This study searches for the pressure that brings the volume per atom of AlGaPN (P3m1) to 15.08 Å³, to within 0.04 Å³, using PBEsol calculations in Quantum ESPRESSO 7.5. Only the settings 0, 1.5, 3 and 6 GPa were available for the runs.

We start at 6 GPa, where the calculation yields 14.74 Å³. At this point the result is too low. It is known that pressure lowers the volume per atom. This points the search toward 1.5 GPa, where the value is 15.29 Å³. A linear estimate from the last two results places the target near 3.2 GPa, so the next run is at 3 GPa, the closest available setting. It yields 15.09 Å³. The result lies within the tolerance, and the search is complete after three runs.